Which biaxial strain in the (001) plane brings the in-plane stress of CdSiP2 (I-42d) to 0.718 GPa, give or take 0.200 GPa? Runs with OFR2 in VASP settle it. The available runs cover -1.5, -0.75, +0.75 and +1.5 % and nothing in between.

The first run, at -1.5 %, gives -1.613 GPa. So far the result is too low, and more stretching needs more tensile stress. That points the search toward +0.75 %, where the value becomes 0.733 GPa. This result falls inside the tolerance, and the search stops here.